Using MACE-MPA-0 in MACE, I searched for the strain along [110] under uniaxial stress at which MnSi (P2_13) has a uniaxial stress of 6.521 GPa, within 0.700 GPa. The answer has to come from runs at -2.4, -1.2, +1.2 and +2.4 %, as I cannot run at any other setting.

A first calculation at -2.4 % gives -7.161 GPa. The current value is too low. From physics, more stretching needs more tensile stress. The next setting is therefore -1.2 %, and there the value is -3.537 GPa.

A straight line through the two latest runs points to about +2.1 %. The nearest available setting is +2.4 %, where I obtained 6.662 GPa. The result meets the target of 6.521 GPa within the tolerance, so the search ends after three runs.

The following table repeats each run described above, in the sequence in which it was made.

| strain (%) | uniaxial stress (GPa) |
|---|---|
| -2.4 | -7.161 |
| -1.2 | -3.537 |
| 2.4 | 6.662 |